This section determines the biaxial strain in the (0001) plane for which GeSnTe2 (R-3m) has a volume per atom of 29.09 Å³, with a tolerance of 0.05 Å³. The calculations were done with VASP at the PBEsol level. Permitted settings for the runs: 0, +1.2, +2.4 and +3.6 %.

The search starts at +3.6 %, with a result of 29.32 Å³. The last value is too high. Because stretching a crystal usually gives it more volume, the search moves to +2.4 %. The result there is 29.07 Å³. The result is within the tolerance, so no further runs are needed. Total: two runs. For exactly 29.09 Å³, interpolation between the runs gives a setting of about +2.50 %.